Finding the biaxial strain in the (001) plane that gives Al3NiRu2 (Cmmm) a chosen mean nearest-neighbour distance

The aim is to find the biaxial strain in the (001) plane at which Al3NiRu2 (Cmmm) has a mean nearest-neighbour distance of 2.5171 Å, within 0.0010 Å. The runs were made with PBEsol in Quantum ESPRESSO. Only the settings -1.5, -0.75, 0, +0.75 and +1.5 % are available for runs.

The search starts at +1.5 %, with a result of 2.5353 Å. Here the value is too high, and stretching a crystal usually moves its atoms apart. This points to 0 % as the next setting, which yields 2.5200 Å. That step was in the right direction but too small, and the next run is at -0.75 %. It yields 2.5126 Å. No setting reaches the target of 2.5171 Å. The neighbouring settings -0.75 % and 0 % give results on either side of it, but neither lies within the tolerance. The closer of the two is 0 %, with 2.5200 Å. A straight line between the two results crosses the target at about -0.29 %.